To find which of 8 crystals of space group Pm that contain nitrogen reached a minimum direct gap of 2.0 eV, within 0.1 eV, candidates were calculated singly with AM05 in SIESTA. Previous calculations supplied the starting point, namely the volume per atom of each candidate, listed here.

```
candidate   volume per atom (Å³)
AlGa3In4N8                 13.48
Cs2PNO6                    22.86
SiGe2Sn3N8                 14.21
Na2PNO6                    14.31
Zr3SiGe2N8                 14.43
Hf3SiGe2N8                 14.17
Rb2PNO6                    19.91
K2PNO6                     17.72
```

Earlier results for crystals of space group Pm that contain nitrogen showed that those with a larger volume per atom mostly had a larger minimum direct gap, and this guided the choice.

The search began with AlGa3In4N8, which gave 0.5 eV. Too low, and the search moved to a larger volume per atom, choosing K2PNO6 (17.72 Å³), which gave 3.0 eV. The value was too high, pointing to a smaller volume per atom. The next candidate, Zr3SiGe2N8 with 14.43 Å³, gave 1.9 eV. This crystal met the target, and the search ended there.